### Tuning the electron mean free path at 300 K of Ti2CS (P6_3/mmc) by pressure

The electron mean free path at 300 K of Ti2CS (P6_3/mmc) should come to 20.7 nm, within 0.2 nm. The pressure that achieves this is sought with PBEsol in the unnamed code. At 0, 2.5, 5 and 10 GPa a run is possible, and at no other setting.

Run one: 2.5 GPa, giving 21.4 nm. Too high so far. With a single point the direction is unknown, so 10 GPa is tried next, giving 23.6 nm. The last two results, joined by a straight line, point to about 0.1 GPa. At 0 GPa, the closest setting, the value is 20.6 nm. That is within the tolerance of the target, so the search ends.